# Ti2CN (P4/mmm): the strain along [100] under uniaxial stress required for a given transverse strain

It was to be found at which strain along [100] under uniaxial stress the transverse strain of Ti2CN (P4/mmm) comes to −0.15 %, within 0.03 %. For this, calculations were run with PBEsol in VASP. Only -1.6, -0.8, +0.8 and +1.6 % are available as settings for these runs.

The search was started at −1.6 %, where 0.34 % was obtained. It is known that a crystal that is stretched in one direction usually shrinks across it. With the current value too high, the search was therefore moved to −0.8 %, where 0.17 % was found.

A straight line through the last two results gives about +0.71 % for the target. The nearest available setting is +0.8 %, which gave −0.16 %. The target of −0.15 % is met within the tolerance, so no further runs were needed.